Worked example: choosing from crystals that contain germanium by effective hole mass

Which of 10 crystals that contain germanium has an effective hole mass of 2.9 mₑ, to within 0.1 mₑ? The effective hole mass is calculated with PBEsol in VASP, one candidate at a time. The table below gives the minimum direct gap of each candidate, taken from earlier calculations.

| candidate | structure | minimum direct gap (eV) |
|---|---|---|
| Mg2GeO4 | P-3m1 | 3.4 |
| HfGeO3 | P4mm | 2.4 |
| YNbSiGeO8 | I-4m2 | 3.1 |
| GeSnS2 | Pm | 0.8 |
| Na2GeS3 | Cmc2_1 | 2.5 |
| Cd2GeO4 | I-42d | 1.0 |
| HfSiGe4N8 | C2/m | 1.0 |
| CsRbGe2I6 | Pm | 2.3 |
| Rb3Ge3I6Br2Cl | Cm | 0.5 |
| CsGeF3 | R3c | 4.1 |

We are guided by earlier results for crystals that contain germanium: within this group, a larger minimum direct gap mostly goes with a larger effective hole mass. Take HfGeO3 first. Its calculated effective hole mass is 0.7 mₑ. The target has not been reached, and so the next choice is Mg2GeO4, with a larger minimum direct gap (3.4 eV). This gives 5.7 mₑ. The straight line through the last pair of results reaches the target at a minimum direct gap of about 2.8 eV. We therefore take Na2GeS3, whose minimum direct gap is 2.5 eV, and find 1.3 mₑ. A linear estimate from the last two results points to a minimum direct gap of roughly 2.8 eV. Among those not yet tried, YNbSiGeO8 lies nearest with 3.1 eV, and we obtain 2.9 mₑ. This crystal is therefore the one we wanted, found after four runs.